Searching among crystals that contain nickel for a chosen volume per atom

We look for a crystal with a volume per atom of 18.29 Å³, within 0.30 Å³, among 14 crystals that contain nickel. Each candidate is calculated separately with MS2, using GPAW.

The mean atomic mass is already known for each candidate and is listed in the following table.

```json
[
  {"candidate": "Ni3IrSi2Ge2 (Pm)", "mean atomic mass (u)": 71.22},
  {"candidate": "Ni3Ge (Cu3Au type)", "mean atomic mass (u)": 62.18},
  {"candidate": "NiWSi4 (C2/m)", "mean atomic mass (u)": 59.15},
  {"candidate": "TiNiSn (half-Heusler)", "mean atomic mass (u)": 75.09},
  {"candidate": "Al2NiRu (Heusler)", "mean atomic mass (u)": 53.43},
  {"candidate": "Ni3PtSi4 (Pm)", "mean atomic mass (u)": 60.44},
  {"candidate": "ZrNiSn (half-Heusler)", "mean atomic mass (u)": 89.54},
  {"candidate": "ZnNiCu2 (P4/mmm)", "mean atomic mass (u)": 62.79},
  {"candidate": "Ni3Si (Cu3Au type)", "mean atomic mass (u)": 51.04},
  {"candidate": "TiNi2Sn (Heusler)", "mean atomic mass (u)": 70.99},
  {"candidate": "LuNi2B2C (I4/mmm)", "mean atomic mass (u)": 54.33},
  {"candidate": "HfNiSn (half-Heusler)", "mean atomic mass (u)": 118.63},
  {"candidate": "TaNiSi (half-Heusler)", "mean atomic mass (u)": 89.24},
  {"candidate": "YNi2B2C (I4/mmm)", "mean atomic mass (u)": 39.99}
]
```

Earlier results for crystals that contain nickel show that those with a higher mean atomic mass mostly have a larger volume per atom. This trend guides the choice of the next candidate.

1. For Ni3Ge, the first candidate, the result is 10.89 Å³.
2. As the result falls short of the target, we turn to a crystal with a higher mean atomic mass, namely HfNiSn (118.63 u), which yields 18.31 Å³.

This is the crystal the search was looking for, so no further candidates need to be checked.